The task is to find, among 11 crystals that contain molybdenum, a crystal whose formation energy is -2.56 eV/atom to within 0.10 eV/atom. I run PBE calculations in Quantum ESPRESSO 7.5 for one candidate after another. The table shows the mean nearest-neighbour distance of the candidates, taken from earlier calculations.

```
candidate    structure  mean nearest-neighbour distance (Å)
Ti3MoN2         C222_1                               2.0315
Ba2CaMoO6        Fm-3m                               2.1822
Ti2Mo2CN            Pm                               2.0872
CaMoO4          I4_1/a                               1.9022
W3Mo        Cu3Au type                               2.8471
Na2ReMoO6          R-3                               2.0755
HfTiMo2CN3        P3m1                               2.1876
CoRuWMo           Pmmm                               2.6915
Hf2NbMoSi4        Pmmm                               2.6088
Mo6C5             C2/m                               2.0767
ZrMnOsMo         I-4m2                               2.7313
```

For crystals that contain molybdenum, earlier results suggest that the formation energy is mostly higher where the mean nearest-neighbour distance is larger. I let this guide the search. For HfTiMo2CN3, the first crystal I calculate, the result is -0.67 eV/atom. Too high, so the next candidate should have a smaller mean nearest-neighbour distance. I pick CaMoO4, with 1.9022 Å, which gives -2.56 eV/atom. This is the crystal I was looking for, so the search ends here.